# Finding the biaxial strain in the (0001) plane that gives AlN (wurtzite) a desired density

To find out which biaxial strain in the (0001) plane gives AlN (wurtzite) a density of 3.148 g/cm³, within 0.009 g/cm³, we carry out a series of PBE+D4 calculations in VASP 6.6.1. Calculations are available only at the following settings: 0, +1.2, +2.4 and +3.6 %.

We begin at +2.4 % and obtain 3.174 g/cm³. With the result too high, we can rely on a simple physical fact: stretching a crystal usually lowers its density. The setting that this suggests next is +3.6 %, and it gives 3.128 g/cm³. The two neighbouring settings +2.4 % and +3.6 % bracket the target of 3.148 g/cm³, and neither comes within the tolerance. The nearer result belongs to +3.6 % and equals 3.128 g/cm³. Drawing a straight line between the two results suggests that the target would be reached at about +3.1 %.